Looking through crystals that contain sulfur for a target longitudinal speed of sound

The question was which of 8 crystals that contain sulfur comes to a longitudinal speed of sound of 5.1 km/s, within 0.1 km/s. I calculated the longitudinal speed of sound one candidate at a time with MACE-MPA-0 in MACE.

Each candidate's volume per atom was already available from earlier calculations, and the table below lists them.

```
candidate            structure  volume per atom (Å³)
Zn5BeTeS5                 P3m1                  20.6
Cd2PbS3                  P-3m1                  22.7
Ni2SeS                    R-3m                  14.3
Sn3PbS4                   R-3m                  25.6
CsInS2                  I4/mcm                  32.1
Pb3Te2S                 I4/mmm                  32.8
BaHfS3        cubic perovskite                  24.9
Sn8Pb2Te8SeS              Cmmm                  31.9
```

For crystals that contain sulfur, earlier results show the volume per atom and longitudinal speed of sound mostly move in opposite directions: where the volume per atom is larger, the longitudinal speed of sound is mostly lower. That guided the choice. To begin with I took Cd2PbS3, which gave 3.9 km/s. Being too low, the result pointed to a crystal with a smaller volume per atom. That was Ni2SeS, at 14.3 Å³, with a result of 5.0 km/s. That makes this crystal the one being looked for, and the search stops here.